Selecting from crystals of space group P2_1/m that contain nitrogen by effective electron mass

The aim was to find, among 8 crystals of space group P2_1/m that contain nitrogen, a crystal with an effective electron mass of 0.18 mₑ within 0.04 mₑ. Calculations used PBE in VASP 6.6.1, one candidate after another.

We list below the band gap of each candidate. The values come from earlier calculations.

| candidate | band gap (eV) |
|---|---|
| KH2N | 2.079 |
| BaCNClO | 5.404 |
| Hf2GeN4 | 1.476 |
| SiGeSnN4 | 1.530 |
| BaCSNCl | 4.141 |
| HfSiGeN4 | 2.155 |
| BaTeCNCl | 2.676 |
| ScGaInN3 | 1.440 |

Among crystals of space group P2_1/m that contain nitrogen, a larger band gap mostly goes with a larger effective electron mass, according to earlier results. This trend guided the search.

The first calculation, for BaTeCNCl, gives 1.64 mₑ. The result exceeds the target. ScGaInN3, with its smaller band gap of 1.440 eV, gives 0.17 mₑ. The result is within the tolerance, so the search ends with this crystal after two runs.